Matching a prescribed elastic constant C44 within crystals of three elements

Calculations with PBEsol in the unnamed plane-wave code, carried out for one candidate at a time, are used to find which of 10 crystals of three elements has an elastic constant C44 of 38 GPa within 5 GPa. Values of volume per atom for the candidates, obtained in earlier calculations, are collected in the table below.

```
candidate              volume per atom (Å³)
CoRuSi2 (P4/mmm)                      11.41
Li4PH (I4_1/a)                        13.98
CuInS2 (I-42d)                        20.75
K4Br3Cl (Im-3m)                       29.42
Hf2Ta3C5 (R-3m)                       11.40
ZnNiPb2 (P-3m1)                       20.66
Cs2HfI6 (Fm-3m)                       42.50
TaNbC2 (P-3m1)                        11.57
Co3NiSi8 (Pm-3m)                      12.57
TaNiSi (half-Heusler)                 14.72
```

Among crystals of three elements, a larger volume per atom has in earlier results mostly gone together with a lower elastic constant C44, and the selection follows this relation.

TaNiSi is taken first and gives 81 GPa. Since the result is too high, ZnNiPb2 is chosen next for its larger volume per atom (20.66 Å³). Its calculation yields 36 GPa. This crystal is therefore the one sought, and the search ends.